So, for Nb7Co6 (R-3m), we're looking for the biaxial strain in the (0001) plane where the in-plane stress comes out at -8.7 GPa, within 0.8 GPa. Each run is a PBEsol calculation in Quantum ESPRESSO 7.5. Here the choice is fixed in advance: a run is possible at -2, -1, +1 and +2 % and at no other setting.

The first run, at +1 %, gives 3.9 GPa. We are too high at this point. The physics helps here: more stretching needs more tensile stress. So we move to -1 %, and that gives -4.2 GPa. From a linear estimate based on the last two runs, the target should be near -2.1 %, so the next run is at -2 %, the nearest available, giving -8.7 GPa. So we are within the tolerance of the target and can stop here.

To keep track, the table below lists every run in the order we made them.

```
strain (%)  in-plane stress (GPa)
1                             3.9
-1                           -4.2
-2                           -8.7
```